Using r2SCAN in the unnamed code, we calculate the minimum direct gap of candidates from a set of 10 crystals of space group P3m1 that contain nitrogen, one at a time, until one lies within 0.1 eV of 5.0 eV. All structures used here were first relaxed with PBE.

Before starting, here is the mean atomic mass of every candidate, taken as known.

| candidate | mean atomic mass (u) |
|---|---|
| YScInN3 | 48 |
| HfNbCrN3 | 61 |
| GaAlN2 | 31 |
| ScGa5N6 | 40 |
| AlIn2N3 | 50 |
| InAlN2 | 42 |
| Ga5InN6 | 46 |
| YGa5N6 | 43 |
| AlGa5N6 | 38 |
| AlBN2 | 16 |

Within crystals of space group P3m1 that contain nitrogen, earlier results link the two properties. Crystals with a higher mean atomic mass mostly have a smaller minimum direct gap, and we pick the next candidate with this in mind.

For ScGa5N6, the first crystal we try, the result is 2.3 eV.

To bring the result up, we choose GaAlN2, whose mean atomic mass of 31 u is lower. Its result is 2.9 eV.

The value is below the target, so we go to a lower mean atomic mass. AlBN2, with 16 u, gives 5.0 eV.

That matches the target within the tolerance, and the search ends with this crystal.